Which of 11 crystals of three elements has a Debye temperature of 302 K, within 20 K? We calculate the Debye temperature with PBE+D3(BJ) in CP2K 2026.2, one candidate at a time. Earlier calculations supply the volumes per atom listed here for all candidates.

```
candidate         structure  volume per atom (Å³)
In2PN                 P-4m2                20.501
Sr3PbO                Pm-3m                27.831
CsRbI2               P4/mmm                45.557
Cd2AsCl                 R3m                29.484
SrSnO3     cubic perovskite                13.912
GaAlN2                P-4m2                11.002
InTlTe5                 I-4                34.387
CdSnAs2                R-3m                22.840
Sr3BiAs               Pm-3m                39.677
Zn4Te3Se              P-43m                27.061
Ga3AsP2                Imm2                21.199
```

Among crystals of three elements, earlier results show that a larger volume per atom mostly goes with a lower Debye temperature. This guides the choice.

For Sr3BiAs, the first candidate, the calculation gives 206 K. Since the value is too low, we choose Cd2AsCl, whose volume per atom is smaller at 29.484 Å³. Its result is 134 K. The result for Cd2AsCl moves away from the target, against the rule of thumb, so the volume per atom does not decide everything. Since the value is too low, we choose In2PN, whose volume per atom is smaller at 20.501 Å³. Its result is 303 K. That is within the tolerance, so this crystal is the one sought. The search stops here.